Selection of a crystal with a given energy above the bulk from sheets that contain zinc

This page records a search among 8 sheets that contain zinc for an energy above the bulk of 0.41 J/m², within 0.01 J/m². Each candidate is calculated in turn with SevenNet-l3i5+D3(BJ) in SevenNet. Values of layer spacing, known for each candidate from previous calculations, are summarised in the following table.

```
candidate	form	layer spacing (Å)
ZnI2O6	2 layers	4.6226
ZnCd3Se4	5 layers	4.7238
Zn2PI	3 layers	7.0617
ZnSn5O6	2 layers	4.7840
ZnSnSe2	2 layers	7.7656
ZnSn3O4	2 layers	4.7675
Zn2PBr	4 layers	6.9076
MgZnH4O4	2 layers	4.5815
```

The candidates were chosen with the help of a trend seen in earlier results for sheets that contain zinc: where the layer spacing is larger, the energy above the bulk is mostly lower.

The search is started with MgZnH4O4. Its energy above the bulk is found to be 0.57 J/m². The result is above the target. ZnSn3O4, whose layer spacing is larger (4.7675 Å), is calculated next, and 0.41 J/m² is obtained. Since the result lies within the tolerance of the target, the search among the crystals is ended here, after two runs.